Our question concerns Zr4CuAg (C2/m): which strain along [010] under uniaxial stress yields a volume per atom of 19.769 Å³ within 0.006 Å³? We proceed by running PBEsol calculations in VASP. Since calculations could be done at 0, +0.75, +1.5 and +2.25 % only, the question must be answered among these values.

The search opens with a run at +0.75 %, which gives 19.726 Å³.

Because stretching a crystal usually gives it more volume and the current value is too low, the search moves to +1.5 %. The result there is 19.769 Å³.

This lies within the tolerance, so 19.769 Å³ counts as reached after two runs in total.